### Finding the pressure at which Co3MoSi3Ge (R3) reaches a given density

The task is to find the pressure at which Co3MoSi3Ge (R3) has a density of 7.57 g/cm³, within 0.01 g/cm³, using PBEsol in Quantum ESPRESSO. Calculations are available only at the following settings: 0, 2, 4 and 6 GPa.

A first run is made at 6 GPa. It gives 7.64 g/cm³.

It is known that pressure raises the density. As the value is too high, the search moves to 4 GPa and obtains 7.57 g/cm³. The target of 7.57 g/cm³ is thus met within the tolerance, and the search stops here.